This section looks at the transverse strain of HfTiO4 (P2_1/c). We look for the strain along [100] under uniaxial stress where it equals 0.35 %, within 0.07 %. All runs use PET-MAD-S 1.6 in UPET 0.3.1. The runs are limited to -2, -1, +1 and +2 %.

At -2 %, the first run gives 0.66 %.

It is known that a crystal that is stretched in one direction usually shrinks across it. The current value is too high, so the next setting was -1 %. This run gave 0.33 %.

This is within the tolerance of the target, so the search ends.